### Tuning the band gap of ZrSiO4 (I-4m2) by changing the biaxial strain in the (001) plane

In this example, the question is at which biaxial strain in the (001) plane the band gap of ZrSiO4 (I-4m2) reaches 6.04 eV, within 0.01 eV. To answer it, we run calculations with GLLB-SC in GPAW 26.7.0. For the geometry, the structures were taken as relaxed earlier with PBE. You cannot pick any value you like here. Runs are possible at -3.6, -2.4, -1.2 and 0 %, and at no other settings.

Our first try is at -3.6 %, and it gives 5.96 eV.

The first run already used a setting at the end of the range, and its value came out too low. That leaves only the settings on one side of it, so the next run uses -1.2 %. It gives 6.09 eV.

Next, we draw a straight line through the last two points. It meets the target near -2.1 %, so we run at -2.4 %, the closest setting, and get 6.05 eV.

This result is close enough to the target of 6.04 eV, and the search stops here after three runs.